## Matching a target transverse speed of sound within crystals of space group P31m

The aim is to identify, among 9 crystals of space group P31m, a crystal with a transverse speed of sound of 2.77 km/s within 0.10 km/s, calculating the transverse speed of sound of one candidate after another with PBEsol in VASP 6.6.1. The candidates are listed below together with their known mean atomic mass.

| candidate | mean atomic mass (u) |
|---|---|
| Al3In3SbAs3P2 | 69.49 |
| Be5CdTe6 | 76.92 |
| MgZn2Cd3O6 | 49.02 |
| Mg6Te5Se | 71.90 |
| Al5GaN6 | 24.06 |
| Mg6SeS5 | 32.09 |
| Al2GaIn3Sb6 | 99.89 |
| AlB5N6 | 13.76 |
| Al5GaP2N4 | 26.88 |

Among crystals of space group P31m, a higher mean atomic mass has generally gone together with a lower transverse speed of sound in earlier results, which helps to decide which candidate to try.

The crystal Be5CdTe6 comes first, and its transverse speed of sound turns out to be 2.48 km/s.

The value is too low, which points to a lower mean atomic mass. The next choice, Al3In3SbAs3P2 at 69.49 u, yields 2.63 km/s.

That is too low, so a crystal with a lower mean atomic mass is chosen next: MgZn2Cd3O6, whose mean atomic mass is 49.02 u. It gives 2.05 km/s.

For MgZn2Cd3O6 the result departed from the target against expectation, showing that the mean atomic mass is only part of the picture. The search carries on from here. As the result is too low, the search moves to a lower mean atomic mass and takes Mg6SeS5 (32.09 u), which comes out at 2.73 km/s.

With this the result falls inside the tolerance, which identifies the crystal that was looked for.